**PbSe (rock salt): setting the density by way of the pressure**

The question here is at which pressure the density of PbSe (rock salt) reaches 8.9 g/cm³, within 0.1 g/cm³, and we answer it with PBEsol calculations in VASP. We're limited here, because the only settings available for a run are 0, 2, 4, 6 and 8 GPa.

First we try 0 GPa. That gives 8.4 g/cm³. What we have so far is too low. Physics helps here: pressure raises the density. Following that, the next setting is 2 GPa, and it gives 8.7 g/cm³. Drawing a straight line through the last two points puts the target near 3.3 GPa, so we go to 4 GPa, the closest available setting, and get 8.9 g/cm³. This lands close enough to 8.9 g/cm³, so we are done after three runs.